The question is which biaxial strain in the (0001) plane brings the minimum direct gap of Cs2ZrI3Br3 (R3m) to 1.986 eV, with a tolerance of 0.006 eV. It is answered with PBEsol calculations in SIESTA. The crystal structures were relaxed with r2SCAN before these calculations. Only the following settings can be computed: 0, +1, +2 and +3 %.

The initial run is at 0 %. It gives 1.946 eV. Starting from an extreme setting gave a value that is too low. That leaves settings on one side only, and the next run, with +1 %, gives 1.989 eV. This run is within the tolerance. No further settings are tried. The exact target of 1.986 eV lies at about +0.93 % when interpolated between the runs.